**Which volume per atom gives ZnO (rock salt) the wanted band gap**

The target was a band gap of 0.60 eV for ZnO (rock salt), within 0.02 eV, reached by varying the volume per atom. The calculations used PBEsol in the unnamed plane-wave code. Runs were possible only at 9.487, 9.505, 10.21, 10.33 and 11.536 Å³.

At 9.505 Å³, the first run gave 0.97 eV.

Since the result was too high and the direction was not yet known, a run at 10.33 Å³ was added. It returned 0.59 eV.

This was within the tolerance, and the search for 0.60 eV ended after two runs.

Between the runs, 0.60 eV itself corresponded to about 10.3083 Å³, by interpolation.